Searching sheets that contain indium for a chosen interlayer binding energy

Calculations with PBE+D3(BJ) in Quantum ESPRESSO search 9 sheets that contain indium for an interlayer binding energy of 0.176 J/m², within 0.005 J/m², one candidate at a time. For each candidate, earlier calculations already provide the layer spacing. The following table summarises these values.

| candidate | form | layer spacing (Å) |
|---|---|---|
| InTe | parallel, Te over Te | 9.645 |
| InPN2 | parallel, N over N | 7.124 |
| GaInSeS | turned 180°, Se over Ga | 8.103 |
| GaInSe2 | turned 180°, Se over Se | 8.843 |
| GaInO2 | parallel, O over O | 7.405 |
| InS | parallel, S over S | 8.801 |
| In2SeS | parallel, S over Se | 8.940 |
| InSe | turned 180°, Se over In | 8.396 |
| GaInS2 | parallel, S over Ga | 7.920 |

The search draws on a trend among sheets that contain indium: in earlier results, those with a larger layer spacing mostly show a lower interlayer binding energy. The first candidate is InSe, and its interlayer binding energy is 0.293 J/m². Since the value is too high, the search moves to InTe, whose layer spacing is larger at 9.645 Å. Its result is 0.176 J/m². This crystal is the one the search looks for, so the search ends.